The question was which pressure brings the lattice parameter b of Si2GeSnO8 (Pm) to 2.868 Å, give or take 0.001 Å. I answered it with PBE runs in Quantum ESPRESSO 7.5. We can only run it at 0, 2.5, 5 and 7.5 GPa.

I began with a run at 0 GPa. It came out at 2.888 Å. The value so far is too high. We know that pressure usually shortens the lattice parameters. So I tried 2.5 GPa next. It gives 2.882 Å. A straight line through the last two runs reaches the target at about 8.3 GPa. The nearest available setting is 7.5 GPa. It gave 2.869 Å. This lies within the tolerance of the target. The search took three runs.

Below is each run I described, in the same order.

```
pressure (GPa)  b (Å)
0               2.888
2.5             2.882
7.5             2.869
```